Finding a crystal with a target longitudinal speed of sound among crystals of three elements

The aim is to find, among 11 crystals of three elements, one with a longitudinal speed of sound of 4.63 km/s to within 0.10 km/s. I compute the longitudinal speed of sound for one candidate at a time using SevenNet-0 in SevenNet.

The table gives the mean nearest-neighbour distance of every candidate, as obtained in earlier calculations.

```
candidate	structure	mean nearest-neighbour distance (Å)
MnSiO3	R-3	1.8511
LaScO3	P2/m	2.1938
NbCuO3	R-3c	1.9987
ZrNi2Sb	P6_3/mmc	2.6128
Mg2Cu3O5	R3m	1.9705
Ni3PtGe4	Pmc2_1	2.4007
CuAgSn2	P-3m1	2.7074
NbFe6Si6	P6/mmm	2.3963
HfCoSi	half-Heusler	2.5004
Mg3SeO2	P-3m1	2.2988
Mg7HgTe8	Pm	2.8145
```

Among crystals of three elements, a larger mean nearest-neighbour distance has mostly gone with a lower longitudinal speed of sound in earlier results, and I rely on this to choose among the candidates.

The first candidate is NbFe6Si6, for which I obtain 6.51 km/s.

With the result above the target, I move to Mg7HgTe8, whose mean nearest-neighbour distance of 2.8145 Å is larger. The calculation gives 3.52 km/s.

The last two results, joined by a straight line, place the target at a mean nearest-neighbour distance of roughly 2.6592 Å. I take ZrNi2Sb, whose mean nearest-neighbour distance of 2.6128 Å is closest, and obtain 4.65 km/s.

This crystal is the one sought, as its value is close enough to 4.63 km/s to meet the tolerance.